## Finding the share of Mg replaced by Zn at which MgCN2 (R-3m) reaches a target lattice parameter c

For MgCN2 (R-3m), we look for the share of Mg replaced by Zn that gives a lattice parameter c of 14.078 Å within 0.008 Å. Each run is a calculation with PBEsol in the unnamed code. The setup permits calculations at 0, 25, 50, 75 and 100 %, and no other values can be chosen.

The run at 75 % serves as a starting point and gives 14.034 Å.

The value is below the target, and one run alone does not indicate the direction of change. A second run at 25 % gives 14.116 Å.

A linear estimate from the last two runs places the target near 48 %. We therefore run at 50 %, the closest setting available, and obtain 14.078 Å.

This agrees with the target of 14.078 Å within the tolerance, which concludes the search after three runs.